We seek the pressure at which ZnSiPbS4 (R3m) has a mean nearest-neighbour distance of 2.404 Å. A deviation of 0.002 Å is accepted. The mean nearest-neighbour distance is calculated with PBE+D3(BJ), using VASP. The choice of setting is limited. A run can be made at 0, 1.5, 3, 4.5 and 6 GPa only.

The search starts at 3 GPa, which gives 2.395 Å.

The current value is too low. We recall that pressure usually brings the atoms closer together. This points to 0 GPa as the next setting, and the calculation gives 2.414 Å.

A straight line through the two latest results suggests about 1.6 GPa. Since 1.5 GPa is the nearest setting, we run there. It gives 2.404 Å.

The result is close enough to 2.404 Å. The search is complete after three runs.